This section determines the share of Te replaced by S at which the Young's modulus of CdTe (zinc blende) reaches 39.39 GPa, within 0.60 GPa. The answer is obtained from PBE calculations in VASP 6.6.1. The available runs are restricted to the settings 0, 25, 50, 75 and 100 %.

The initial run is made at 75 % and gives 42.59 GPa. This is above the target, and a single run does not show in which direction to move. A second run is therefore made at 50 %. It gives 39.08 GPa. The result agrees with the target of 39.39 GPa within the tolerance, so no further run is needed.